Determination of the strain along [110] under uniaxial stress that gives B2TeS2 (I4_1md) a specified minimum direct gap

This memo describes a search for the strain along [110] under uniaxial stress at which B2TeS2 (I4_1md) has a minimum direct gap of 2.494 eV, with a tolerance of 0.010 eV. The calculations use HSE06 in VASP 6.6.1. The calculations were performed on structures that had been relaxed beforehand with PBE. Calculations are available only at the following settings: -3.6, -2.4, -1.2 and 0 %.

A first calculation at −2.4 % yields 2.598 eV. The value is too high, and one run alone does not indicate the direction of change. A second run at −3.6 % gives 2.492 eV. The result is close enough to the target, and the search stops after two runs.